This search looks for the biaxial strain in the (001) plane that brings the maximum zone-centre phonon frequency without LO shift of CoNi3Si8 (Pmmm) to 436.56 cm⁻¹, within 4.00 cm⁻¹, using PET-MAD-S 1.6 in UPET. Possible settings: -2, -1, 0, +1 and +2 % only.

First run at +1 % gives 403.74 cm⁻¹. The result lies below the target, so a second run at +2 % is needed to find the direction. It gives 391.09 cm⁻¹. The last two runs give a linear estimate of about -1.6 %. Nearest available: -2 %, with 460.83 cm⁻¹.

Drawing a straight line through the last two results puts the target near -0.6 %. Next run at -1 %, the nearest available, gives 443.21 cm⁻¹. With the target between the values at -1 % and +1 %, the run at 0 % gives 425.51 cm⁻¹. Neither -1 % nor 0 % is within the tolerance, although 436.56 cm⁻¹ falls between their results and no available setting lies between them. Best: -1 %, 443.21 cm⁻¹. Interpolating linearly gives about -0.6 %.